The aim of this experiment is to find the biaxial strain in the (0001) plane at which PtS2 (CdI2 type) has a density of 7.80 g/cm³, with a tolerance of 0.01 g/cm³. The runs use rev-vdW-DF2 in VASP. We can perform runs at -3.6, -2.4, -1.2 and 0 %, but at no other settings.

The first run, at 0 %, gives 7.91 g/cm³. The value obtained at the extreme setting used first is too high. This leaves only the settings on one side to be examined, beginning with -2.4 %, for which the calculation gives 7.85 g/cm³.

From the last two results a linear estimate of -4.4 % follows. The nearest available setting to this is -3.6 %, which gives 7.80 g/cm³. With 7.80 g/cm³, the run at -3.6 % meets the target. The answer is therefore -3.6 %, found after three runs.